## Finding a crystal with the wanted longitudinal speed of sound among crystals of four elements

The goal is a longitudinal speed of sound of 8.021 km/s, within 0.200 km/s, among 10 crystals of four elements. We calculate candidates one by one with PBEsol in VASP 6.6.1.

Earlier calculations give the mean nearest-neighbour distance for every candidate, as the following table shows.

| candidate | mean nearest-neighbour distance (Å) |
|---|---|
| ScAl2GaN4 (Pm) | 1.92 |
| Y2AlInN4 (P2/m) | 2.25 |
| Li2HSCl (Imma) | 1.96 |
| CsSnI2Br (P4/mmm) | 3.23 |
| KSr2AsCl2 (P-6m2) | 3.10 |
| Al3GaSbAs3 (R3m) | 2.49 |
| Y2GaInN4 (P2/m) | 2.29 |
| Hf4CoIr3Sb4 (P-43m) | 2.65 |
| YSc2GaN4 (Pmmm) | 2.20 |
| Mg4TiSiO8 (F-43m) | 1.83 |

We choose candidates using a trend from earlier results for crystals of four elements: where the mean nearest-neighbour distance is larger, the longitudinal speed of sound is mostly lower.

We begin with ScAl2GaN4 and obtain a longitudinal speed of sound of 8.452 km/s.

The result is too high. Next comes YSc2GaN4, whose mean nearest-neighbour distance is larger at 2.20 Å, and it yields 8.041 km/s.

This crystal meets the target of 8.021 km/s, so the search ends after two runs.